### Tuning the in-plane stress of Na2TaNbO6 (R3) through the biaxial strain in the (0001) plane

Using VASP and PBE, we look for the biaxial strain in the (0001) plane at which the calculated in-plane stress of Na2TaNbO6 (R3) equals -2.494 GPa, allowing a deviation of 0.600 GPa. Only -2, -1, +1 and +2 % are available as settings for the runs, and any answer must be chosen from among them.

The first calculation, at -2 %, yields -5.846 GPa. Our current result is too low, and we know that more stretching needs more tensile stress. This tells us which side of the range to search, and the next run, with +1 %, gives 2.733 GPa. The linear estimate based on the last two runs is about -0.8 %. Since -1 % is the nearest setting we have, we run there and find -2.863 GPa. This meets the target of -2.494 GPa within the tolerance, and the search is complete.